## Selecting among crystals that contain magnesium by mean nearest-neighbour distance

The aim was to identify which of 13 crystals that contain magnesium had a mean nearest-neighbour distance of 2.4409 Å within 0.0400 Å. Candidates were calculated one after the other with PBEsol in VASP.

Each candidate is listed below together with its known mean atomic mass.

| candidate | structure | mean atomic mass (u) |
|---|---|---|
| Y3Mg2Al | P-3m1 | 57.1 |
| MgZn2CuO4 | Cm | 35.3 |
| MgTe | P4_2/mnm | 76.0 |
| Mg3SiGe2N6 | P31m | 27.5 |
| Li3MgCd4 | P-4m2 | 61.8 |
| CaMgPb2P4 | I-4 | 75.3 |
| Mg2Co3O5 | I-4m2 | 30.5 |
| MgAl2 | P-3m1 | 26.1 |
| MgCu2SeS2 | I-4m2 | 49.1 |
| CaMgTi2O6 | I-42m | 25.6 |
| Mg3Zn3Se4S2 | P-4m2 | 54.1 |
| Mg2Zn2CdTe5 | Imm2 | 93.0 |
| Mg2ZrGeO6 | R3 | 30.8 |

Previous results on crystals that contain magnesium showed the mean atomic mass and the mean nearest-neighbour distance mostly rising together, those with a higher mean atomic mass having a larger mean nearest-neighbour distance. This guided the search.

1. We began with CaMgPb2P4, which gave 2.6080 Å.
2. To lower the result, we selected Li3MgCd4, whose mean atomic mass of 61.8 u was lower, and obtained 2.8594 Å.
3. The result for Li3MgCd4 moved away from the target, contrary to the rule of thumb, so the mean atomic mass did not determine the outcome alone. The search continued. Since the value exceeded the target, the next candidate was chosen with a lower mean atomic mass. The calculation for MgZn2CuO4 (35.3 u) yielded 1.9514 Å.
4. A linear estimate based on the last two results gave a mean atomic mass of about 49.6 u. The candidate MgCu2SeS2, with 49.1 u, was closest and resulted in 2.2815 Å.
5. Drawing a straight line through the last two results gave an estimated mean atomic mass of about 55.8 u. The closest remaining candidate was Y3Mg2Al, with 57.1 u, which gave 3.1715 Å.
6. The last two results, joined by a straight line, pointed to a mean atomic mass of about 50.5 u. Among those left, Mg3Zn3Se4S2 was closest at 54.1 u, and it gave 2.4283 Å.

This crystal was accordingly the one sought, and no further candidates were examined after six runs.